# Crystals that contain iron: locating a crystal by its formation energy

Which of these 14 crystals that contain iron reaches a formation energy of 0.3752 eV/atom, to within 0.0800 eV/atom? Candidates were calculated one by one, PBEsol in VASP. Mean atomic mass is available for all candidates beforehand:

| candidate | structure | mean atomic mass (u) |
|---|---|---|
| FePt | Imm2 | 125.46 |
| Fe2CoMo3B3 | Amm2 | 54.54 |
| FeCo8 | I4/mmm | 58.59 |
| FeNiRuSi6 | Imm2 | 42.68 |
| Ta2FeCuO7 | C2 | 53.93 |
| Mg3FeSi2O8 | Pmc2_1 | 22.35 |
| MnFe7 | Cmmm | 55.73 |
| ZrAlFe4 | F-43m | 56.93 |
| MnFeNi4Pd2 | P4/mmm | 69.80 |
| ScFe2BiO6 | C2/m | 46.16 |
| FeIrTeC | Pmn2_1 | 96.92 |
| MnFe2BiO6 | R3 | 47.16 |
| MnFe2CoB2 | Cm | 41.20 |
| FeAsO3 | R3m | 35.75 |

Among crystals that contain iron, a higher mean atomic mass has mostly gone with a higher formation energy in earlier results, so the search uses that.

I started with MnFeNi4Pd2. Result: −0.0738 eV/atom. Below target, so the next candidate has a higher mean atomic mass: FeIrTeC at 96.92 u. It gives 0.4074 eV/atom. That is close enough to 0.3752 eV/atom to be within the tolerance, so this crystal is the one sought.